The question here is at which volume per atom the pressure of Ti (diamond) reaches 1.1 GPa, within 0.3 GPa. I answer it with calculations using BLYP in the unnamed plane-wave code. For reference, the settings that can be run are 21.748, 22.737, 23.726, 25.703, 26.691 and 27.68 Å³. Values in between cannot be computed directly.

The first run, at 25.703 Å³, gives -0.9 GPa.

So far the result is too low. It is known that a smaller volume means a higher pressure. That points to 23.726 Å³ as the next setting, and it gives 1.2 GPa.

This meets the target of 1.1 GPa within the tolerance, which ends the search.